Screening crystals that contain zinc by Young's modulus

Among 11 crystals that contain zinc, we look for one with a Young's modulus of 97.7 GPa, to within 4.0 GPa. Candidates are calculated one after another with LDA in VASP.

The formation energy of every candidate is already known from earlier calculations. The table lists these values.

| candidate | formation energy (eV/atom) |
|---|---|
| Sc2ZnO4 (spinel) | -3.2862 |
| Zn2TeSe (P3m1) | -0.4927 |
| ZnHg2Te3 (Imm2) | -0.2180 |
| Zn2Si (antifluorite) | 0.1174 |
| MnZn2Ni (P4/mmm) | -0.0352 |
| Zn4TeO7 (F-43m) | -1.5336 |
| ZnSe (zinc blende) | -0.6625 |
| Zn4SeO7 (F-43m) | -1.2686 |
| MgZn2CdO4 (P3m1) | -1.8817 |
| Zn4SO7 (F-43m) | -1.2551 |
| ZnIn2Se2S2 (Cmm2) | -0.6315 |

Earlier results hold a useful trend for crystals that contain zinc. Their Young's moduli mostly fall as their formation energies rise, so a higher formation energy points to a lower Young's modulus, and this guides the choice.

1. The calculation for ZnSe, the first candidate, gives 81.8 GPa.
2. This is too low, so the next candidate has a lower formation energy: Zn4SO7, at -1.2551 eV/atom. It gives 97.6 GPa.

This crystal is the one sought, and the search ends.